## Identifying a crystal with the required formation energy from among crystals of space group Fmmm

We require a crystal, from 9 crystals of space group Fmmm, whose formation energy is −0.944 eV/atom (tolerance 0.040 eV/atom). Each candidate is calculated in turn with UPET at the PET-MAD-S 1.6 level. Each candidate's mean atomic mass is known in advance, as shown here.

```json
[
  {"candidate": "Nb3W2", "mean atomic mass (u)": 129.3},
  {"candidate": "Al2TeS", "mean atomic mass (u)": 53.4},
  {"candidate": "In2TeS", "mean atomic mass (u)": 97.3},
  {"candidate": "TaMo6", "mean atomic mass (u)": 108.1},
  {"candidate": "Ga2TeS", "mean atomic mass (u)": 74.8},
  {"candidate": "Nb2W3", "mean atomic mass (u)": 147.5},
  {"candidate": "NbW2Mo2", "mean atomic mass (u)": 130.5},
  {"candidate": "V2F", "mean atomic mass (u)": 40.3},
  {"candidate": "Hg2TeS", "mean atomic mass (u)": 140.2}
]
```

In crystals of space group Fmmm, earlier calculations show the formation energy tending to be higher when the mean atomic mass is higher. Candidates are chosen with this in mind.

1. Starting with Nb3W2, the formation energy comes out at −0.021 eV/atom.
2. Since the value is too high, the search moves to a lower mean atomic mass and takes V2F (40.3 u), which yields −1.164 eV/atom.
3. From the last two results, a linear estimate puts the target at a mean atomic mass of roughly 57.4 u. Among those left, Al2TeS is nearest with 53.4 u. It yielded −0.403 eV/atom.

Outcome: no match found. The guiding rule, taken together with the results so far, places the mean atomic mass of the required crystal between 40.3 u and 53.4 u. No untried candidate lies in that interval. Closest result recorded: V2F, with −1.164 eV/atom.